# TaP (I4_1md): finding the strain along [110] under uniaxial stress that gives the wanted density

I wanted the strain along [110] under uniaxial stress at which TaP (I4_1md) has a density of 11.296 g/cm³, to within 0.007 g/cm³. To find it, I ran HISS+SOC in the unnamed plane-wave code. Runs are possible at -0.8, 0, +0.8 and +1.6 % and at no other settings.

I started at 0 %, which gives 11.396 g/cm³. The result so far is too high. Since stretching a crystal usually lowers its density, I moved to +1.6 %, which gives 11.299 g/cm³. This lies within the tolerance, which ends the search after two runs.